In this part we want to find the share of O replaced by F at which the distance to the site's neighbours of BaRuO3 (P6_3mc) reaches 2.164 Å, within 0.003 Å. To answer this we ran calculations with r2SCAN in the unnamed plane-wave code. The calculations could be done at 0, 5.56, 8.33 and 16.67 % only.

We started at 8.33 % and got 2.170 Å. This is higher than we want, and we need a second point to see which way to go. At 16.67 % we get 2.182 Å. A linear estimate based on the last two runs gives about 4.2 %. We ran 5.56 %, as close to that as possible, and obtained 2.163 Å. This is close enough to 2.164 Å, and we are done after three runs.